## Finding the shear strain between [001] and [110] that gives BaTiO3 (cubic perovskite) a set band gap

Target: a band gap of 1.742 eV for BaTiO3 (cubic perovskite), within 0.005 eV. Calculations with PBE in GPAW search over shear strain between [001] and [110]. Runs can be made at 0, +1.12, +2.25 and +3.38 % and at no other settings.

Starting at +3.38 % gives 1.651 eV.

The first run used the extreme setting and gave a value that is too low, so only settings on one side remain. The next is +1.12 %, which gives 1.714 eV.

The last two runs, joined by a straight line, point to about +0.1 %. 0 % is the closest available and gives 1.742 eV.

That is close enough to 1.742 eV, within tolerance, so no further run is made.

Every run described, listed in order:

| strain (%) | band gap (eV) |
|---|---|
| 3.38 | 1.651 |
| 1.12 | 1.714 |
| 0 | 1.742 |